# Dependence of the density of states near the Fermi level of GeSn2Se6 (single layer) on share of Se replaced by Te

Using r2SCAN in VASP, we search for the share of Se replaced by Te at which GeSn2Se6 (single layer) has a density of states near the Fermi level of 0.19 states/eV per atom, to within 0.01 states/eV per atom. Calculations are available only at 16.7, 66.7, 83.3 and 100 %.

We begin at 83.3 %, which gives 0.43 states/eV per atom. Since the result exceeds the target and the direction of change is not yet known, a second run follows at 66.7 %, yielding 0.36 states/eV per atom.

From the last two runs, a linear estimate puts the target at about 26 %. The closest available setting is 16.7 %, which gives 0.19 states/eV per atom. This result lies within the tolerance, which ends the search after three runs.

In order of execution, the runs are as follows.

| share replaced (%) | DOS within 0.4 eV of the Fermi level (states/eV per atom) |
|---|---|
| 83.3 | 0.43 |
| 66.7 | 0.36 |
| 16.7 | 0.19 |